Mg3H4Se5 (P-3m1): finding the pressure that gives the wanted density

Goal for Mg3H4Se5 (P-3m1): find the pressure that gives a density of 3.922 g/cm³, to within 0.030 g/cm³. Runs are done in UPET at the PET-OMat-S+D3(BJ) level. Calculations are limited to 0, 2, 4 and 6 GPa.

Beginning with 0 GPa, the value comes out at 3.640 g/cm³. Current value too low. As pressure raises the density, 2 GPa is the setting to try now. It gives 3.857 g/cm³. Right direction, too short a step. The next run at 4 GPa gives 4.030 g/cm³. Neighbouring settings 2 GPa and 4 GPa bracket 3.922 g/cm³, and neither result is within the tolerance. So no setting is found. 2 GPa comes closest with 3.857 g/cm³. Interpolating linearly gives about 2.8 GPa for the target.